Screening films that contain oxygen for a target electron affinity

The question is which of 8 films that contain oxygen has an electron affinity of 3.95 eV, within 0.08 eV. The electron affinity is calculated with TM in VASP 6.6.1, one candidate after the other. Before these calculations, all structures had been relaxed with HSE06. The table lists the band gap of each candidate from earlier calculations.

```
candidate        crystal structure    film  band gap (eV)
HfO2(110)                   P2_1/c   3.6 Å            3.9
CaSnO3(10-11)                  R-3   9.1 Å            2.2
ScZrTaO6(100)               P4_2nm   4.8 Å            4.0
NbGaO4(001)                   P2/c  12.4 Å            2.9
Ga2O3(010)                    Pbcn   7.5 Å            1.2
SrTa2O6(10-11)               P-31m  10.4 Å            4.3
GaBiTeO6(11-20)               P312   7.8 Å            2.3
ZnSiO3(11-20)                  R-3   9.5 Å            3.0
```

For films that contain oxygen, earlier results link the two properties. Those with a larger band gap mostly have a smaller electron affinity. The next candidate is chosen on this basis. First candidate: Ga2O3(010). Result: 5.44 eV. Too high. We pick a candidate with a larger band gap, NbGaO4(001) (2.9 eV). The result is 3.99 eV. This crystal is the match. The search took two runs.